Looking for the strain along [001] under uniaxial stress that gives CsSnI3 (cubic perovskite) the wanted volume per atom

Goal for CsSnI3 (cubic perovskite): find the strain along [001] under uniaxial stress at which its volume per atom reaches 46.86 Å³, within 0.07 Å³. We calculate this with PBEsol in GPAW. The available settings are limited to -2, -1, 0, +1 and +2 %, and the answer must be sought among these.

First run at 0 %: 46.71 Å³. With the value too low and knowing that stretching a crystal usually gives it more volume, we step over to +2 %. That run gives 47.46 Å³. The target lies between the results at 0 % and +2 %, so next we tried +1 %, in between. It gives 47.08 Å³. This search ends without a match. The target, 46.86 Å³, lies between the results of the neighbouring settings 0 % and +1 %, and neither is close enough. 0 % comes nearest, giving 46.71 Å³. A linear estimate puts 46.86 Å³ at roughly +0.4 %.